# Which biaxial strain in the (0001) plane gives GaInSe2 (P-3m1) the wanted band gap?

For GaInSe2 (P-3m1), the task is to find the biaxial strain in the (0001) plane at which the band gap comes to 0.9 eV, give or take 0.1 eV. The runs were done with PBE+D3(BJ) in GPAW. Keep in mind that we can only run the calculations at -2.4, -1.2, 0, +1.2 and +2.4 %, so the answer has to be one of those settings.

Starting at +2.4 %, the value is 0.0 eV. Starting at an extreme setting has a useful consequence here: the value was too low, so every remaining candidate lies on the same side. The next run used +1.2 % and returned 0.2 eV. A linear estimate from the last two runs suggests -3.0 %. I ran the nearest available setting, -2.4 %, and got 0.9 eV. This is close enough to the target of 0.9 eV, and the search ends after three runs.